Using the biaxial strain in the (001) plane to reach a given density for Si3Ge3SnC (Pmm2)

For Si3Ge3SnC (Pmm2), which biaxial strain in the (001) plane gives a density of 4.827 g/cm³, to within 0.010 g/cm³? Calculations with PET-OMAD-S, run in UPET, will tell us. Calculations can only be run at the following settings: -3.6, -2.4, -1.2 and 0 %.

Starting at 0 %, we obtain 4.703 g/cm³. Our value is too low. It is known that stretching a crystal usually lowers its density, so the search continues with −1.2 %. This gives 4.766 g/cm³. A straight line through the last two runs reaches the target at about −2.4 %. The nearest available setting is −2.4 %, which gives 4.829 g/cm³. As this falls within the tolerance, we stop the search, having made three runs in total.